### Finding the pressure that gives WCS (C2/m) a chosen lattice parameter c

At what pressure does the lattice parameter c of WCS (C2/m) come to 6.47 Å, give or take 0.01 Å? This search answers the question with PET-MAD-S 1.6 calculations run in UPET 0.3.1. Runs are available at 0, 2.5, 5, 7.5 and 10 GPa and at no other settings.

The search opens with a run at 0 GPa, which gives 6.50 Å. The value obtained so far is too high. Since pressure usually shortens the lattice parameters, the next run uses 2.5 GPa, which gives 6.47 Å. With this result inside the tolerance, we stop after two runs.